We look for the biaxial strain in the (001) plane that gives BPO4 (I-4) an elastic constant C33 of 148.4 GPa, to within 0.6 GPa. Each run is a PBEsol calculation in Quantum ESPRESSO. The choice of settings is fixed. Calculations can be done at 0, +0.5, +1 and +1.5 %, and at no other values.

First try: +0.5 %. This gives 156.0 GPa.

Above target. To learn which way to move, a second run is made at +1 %. It gives 152.0 GPa.

Draw a straight line through the last two results. It hits the target at about +1.45 %. We run the nearest setting, +1.5 %, and get 148.2 GPa.

That is close enough to 148.4 GPa. The search stops after three runs.